For ZnCd5SeS5 (P2), the strain along [001] under uniaxial stress is sought at which the uniaxial stress equals -0.497 GPa to within 0.100 GPa. The calculations employ SevenNet-l3i5 and were run in SevenNet 0.13.0. The available settings are limited to -3, -1.5, +1.5 and +3 %, and calculations at intermediate values are not possible.

The initial run was made at +1.5 % and produced 0.495 GPa.

Because more stretching needs more tensile stress, a value that is too high indicates which side of the range to pursue. The run at -1.5 % was chosen on that basis and yields -0.469 GPa.

The tolerance is met, and the search is accordingly closed.